The target is a volume per atom of 15.837 Å³ for Al3NiPt (P3m1), with a tolerance of 0.040 Å³. We vary the biaxial strain in the (0001) plane and calculate each setting with PBE in VASP 6.6.1. Only the settings 0, +1, +2 and +3 % can be computed, and the search is restricted to these values.

At +1 %, the first calculation gives 15.376 Å³.

The result so far is too low, and stretching a crystal usually gives it more volume. On that basis the search continues with +2 %, which returns 15.615 Å³.

From the last two runs, a linear estimate gives about +2.9 %. At +3 %, the nearest available setting, the result is 15.860 Å³.

At +3 % we obtain 15.860 Å³, close enough to 15.837 Å³. That ends the search after three runs.